Screening crystals of space group R3m that contain arsenic for a target shear modulus

Among 13 crystals of space group R3m that contain arsenic, we look for one with a shear modulus of 29.8 GPa, within 1.0 GPa. The shear modulus is calculated with PET-OMAD-S in UPET for one candidate after another.

Earlier calculations have already provided the mean nearest-neighbour distance for all candidates. They are collected in the following table.

| candidate | mean nearest-neighbour distance (Å) |
|---|---|
| K4ZnBiAs | 3.0000 |
| Ga2In3AsP4 | 2.4566 |
| Ga4SbAs2P | 2.4408 |
| ZnGa4As4S | 2.4053 |
| Al2GaIn2As5 | 2.5010 |
| In5As2P3 | 2.5677 |
| Al7SbAs6 | 2.4696 |
| Al2In3As4N | 2.4103 |
| BSbAsP | 2.1384 |
| SrAg4SbAs | 2.7859 |
| ZnInAsTe | 2.5340 |
| CdSnAsP | 2.5612 |
| GaBAs2 | 2.1725 |

For crystals of space group R3m that contain arsenic, earlier results suggest that mean nearest-neighbour distance and shear modulus mostly move in opposite directions. A candidate with a larger mean nearest-neighbour distance is therefore likely to have a lower shear modulus, and we choose accordingly.

Our first candidate, ZnGa4As4S, has a shear modulus of 36.5 GPa. The result is above the target. We therefore try Al2GaIn2As5, with a larger mean nearest-neighbour distance of 2.5010 Å, and obtain 29.9 GPa. This value is within the tolerance, so this crystal is the one we wanted.